Strain normal to the plane of WO3 (ReO3 type) tuned by biaxial strain in the (001) plane

Aim of this series: the biaxial strain in the (001) plane giving WO3 (ReO3 type) a strain normal to the plane of 0.065 % within 0.020 %, found from runs with rSCAN in VASP 6.6.1. Settings available for the runs: -1, -0.5, +0.5 and +1 %. Nothing in between could be run.

First run at −1 %: 0.158 %.

So far the result was too high. It is known that a crystal that is stretched in a plane usually gets thinner across it. On that basis +0.5 % was chosen next. It gave −0.076 %.

A straight line through the last two runs reached the target at about −0.40 %. The nearest available setting was −0.5 %, which gave 0.078 %.

The search ended here, since the result was inside the tolerance. Total: three runs.